Calculations with PET-OMat-S+D3(BJ) in UPET are used to find the pressure at which TiHgBi2O6 (P4mm) attains a lattice parameter c of 5.15 Å, to within 0.01 Å. Calculations are available only at the settings 0, 2, 4 and 6 GPa.

The first run, at 0 GPa, gives 5.34 Å. Physical reasoning fixes the next step. The present value is too high, and pressure usually shortens the lattice parameters, so the search continues with 2 GPa, giving 5.27 Å. A straight line through the last two runs reaches the target at about 5.4 GPa. The nearest available setting is 6 GPa, which gives 5.15 Å. This is within the tolerance, and the search ends after three runs.